Finding the uniaxial strain along x that gives GaN (wurtzite) a target energy above the undeformed crystal

We search for the uniaxial strain along x that brings the energy above the undeformed crystal of GaN (wurtzite) to 4.1 meV/atom ± 0.5 meV/atom. All runs use PBEsol in the unnamed code. Only the settings +0.6, +1.2, +1.8, +2.4 and +3 % can be used.

The first run, at +2.4 %, gives 6.8 meV/atom.

The value so far is too high. Since the energy rises as the crystal is deformed further, the next setting is +1.8 %. It gives 3.8 meV/atom.

The value 3.8 meV/atom at +1.8 % meets the target of 4.1 meV/atom. This took two runs.